Which of 13 crystals of space group Pm that contain silicon has a shear modulus of 40 GPa, within 3 GPa? The shear modulus is calculated with MACE-MPA-0 in MACE, one candidate at a time.

The table below gives the formation energy of every candidate, taken from earlier calculations.

| candidate | formation energy (eV/atom) |
|---|---|
| HfSi2SnO8 | −2.623 |
| HfTi2Co3SiGe2 | −0.672 |
| Co2IrRuSi4 | −0.569 |
| Hf3MoSi4 | −0.652 |
| Si14GeC | 0.107 |
| HfTiSiGeO8 | −2.788 |
| Zr4Ni4Si3Ge | −0.881 |
| Ni3Pd2Pt3Si4 | −0.591 |
| NiPtRu2Si4 | −0.634 |
| Si4GeSnC2 | 0.330 |
| Ni4Pd4Si5Ge3 | −0.453 |
| NbPt4MoSi6 | −0.631 |
| PdPt3SiGe3 | −0.526 |

For crystals of space group Pm that contain silicon, earlier results suggest that a higher formation energy usually comes with a lower shear modulus, so the choice follows that trend.

For PdPt3SiGe3, chosen first, the result is 48 GPa. Since the value exceeds the target, we turn to a crystal with a higher formation energy, Ni4Pd4Si5Ge3 (−0.453 eV/atom). Its result is 57 GPa. The result for Ni4Pd4Si5Ge3 moved away from the target, contrary to the rule of thumb. The formation energy is therefore not all that determines the result. The search continues. A candidate with a higher formation energy should bring the value down. The next one is Si14GeC, whose formation energy is 0.107 eV/atom, and it gives 45 GPa. The result is above the target. The next candidate should have a higher formation energy, and Si4GeSnC2 (formation energy 0.330 eV/atom) gives 42 GPa. The search ends here after four runs: this crystal meets the target.